Finding the pressure that gives Cs2Pb2Br3Cl3 (P4mm) a target lattice parameter a

We look for the pressure at which Cs2Pb2Br3Cl3 (P4mm) has a lattice parameter a of 5.773 Å, within 0.007 Å, and run PET-MAD-S 1.6 calculations in UPET 0.3.1 to find it. A run is possible at 0, 0.5, 1 and 2 GPa, and at no setting in between or beyond.

A first run at 0 GPa returns 5.814 Å.
The current value is too high, and pressure usually shortens the lattice parameters. The search therefore continues with 1 GPa, where it finds 5.738 Å.
From a linear estimate through the last two points, the target lies near 0.54 GPa. We take 0.5 GPa, the nearest setting, and get 5.776 Å.
That matches the target of 5.773 Å within the tolerance, and the search ends after three runs.